The aim here is a Fermi velocity of 4.7 ×10⁵ m/s for NbN (NiAs type), accurate to 0.1 ×10⁵ m/s, and the setting to vary is the strain along [0001] under uniaxial stress. All runs use PBE in VASP. The calculations are limited to a fixed set of settings, namely -1, 0, +1 and +2 %, and no values in between are available.

We begin at 0 % and obtain 4.5 ×10⁵ m/s. We are too low, but one run does not show which direction raises the value. A second run at +2 % gives 4.1 ×10⁵ m/s. The straight line through the two most recent results crosses the target close to -1.0 %. So we run at -1 %, the nearest setting, and get 4.7 ×10⁵ m/s. This is within the tolerance, and the search is complete after three runs.